Tuning the volume per atom of Ru (hcp) by pressure

The aim was to find the pressure at which Ru (hcp) attained a volume per atom of 13.381 Å³ within 0.020 Å³. Calculations were performed with PBE in CP2K 2026.2. Only the settings 0, 2.5, 5 and 10 GPa were available for the calculations.

The search began at 0 GPa, which gave 13.789 Å³. The value obtained so far was too high. Since pressure lowers the volume per atom, the search moved to 5 GPa, which gave 13.581 Å³.

A straight line through the last two runs reached the target at about 9.8 GPa. The nearest available setting, 10 GPa, gave 13.389 Å³. This met the target of 13.381 Å³ within the tolerance, completing the search after three runs.